For HfCd2Cu4SnS8 (Amm2), I look for the strain along [100] under uniaxial stress that brings the transverse strain to 0.42 %, with a tolerance of 0.06 %. Each run is a PBEsol calculation in VASP 6.6.1. The settings at which I am able to carry out runs are -1.6, -0.8, +0.8 and +1.6 %.

I begin at +0.8 %, which gives -0.29 %. My result is too low at this point. Since a crystal that is stretched in one direction usually shrinks across it, the next setting should be -1.6 %. It gives 0.57 %. I now know the target lies between the results at -1.6 % and +0.8 %. Trying -0.8 %, between those two, I get 0.28 %. I have to stop here without a setting that works. The target, 0.42 %, falls between the results for -1.6 % and -0.8 %, and these are adjacent settings. The nearer result belongs to -0.8 % (0.28 %). Linear interpolation gives about -1.19 % for the target.